In this part I wanted to find out at which strain along [111] under uniaxial stress the uniaxial stress of KCl (CsCl type) reaches 0.20 GPa, within 0.04 GPa. To answer this I ran calculations with PBEsol in VASP. My calculations are limited to the settings -2, -1, +1 and +2 %.

I started at -2 % and got -0.50 GPa.

The value so far was too low. Since more stretching needs more tensile stress, I moved to +1 %, which gave 0.17 GPa.

Because this result is within the tolerance of the target, I did not need any further runs.